Finding the strain along [110] under uniaxial stress at which Si (diamond) reaches a target uniaxial stress

The task is to tune the strain along [110] under uniaxial stress for Si (diamond) until its uniaxial stress is -1.06 GPa, give or take 0.30 GPa. Each run is a modified Tersoff calculation in LAMMPS. Only -1.5, -0.75, +0.75 and +1.5 % can be used as settings.

We start at -1.5 %. The result is -2.40 GPa. We try +0.75 % next, because the value is too low and more stretching needs more tensile stress. The run gives 1.35 GPa.

From the last two runs, a linear estimate gives about -0.70 %. The closest setting we can use is -0.75 %. This gives -1.26 GPa. This is within the tolerance. The search ends after three runs.